The goal is a bulk modulus of 164.8 GPa, within 1.0 GPa, among 11 crystals of space group R-3m that contain palladium. We calculate candidates one by one with EAM in LAMMPS. For each candidate, we already know the mean nearest-neighbour distance from previous calculations. The table collects these values.

| candidate | mean nearest-neighbour distance (Å) |
|---|---|
| Co4AgPd3 | 2.658 |
| Zr2FePd3 | 2.747 |
| Co3Pd2 | 2.583 |
| CoNi3Pd4 | 2.638 |
| Co2NiPd | 2.520 |
| Co3NiPd4 | 2.640 |
| Co4Ag3Pd | 2.696 |
| FePd4 | 2.673 |
| Fe4Pd3 | 2.590 |
| Cu3Pd2 | 2.599 |
| Fe3Pd2 | 2.603 |

Earlier results for crystals of space group R-3m that contain palladium suggest a rule of thumb. If the mean nearest-neighbour distance is larger, the bulk modulus is mostly higher as well, and this steers the search. For Co3Pd2, the first candidate, we get 183.7 GPa. Too high, so we pick Co2NiPd, with a smaller mean nearest-neighbour distance of 2.520 Å, and get 164.4 GPa. This crystal matches the target of 164.8 GPa, and the search ends.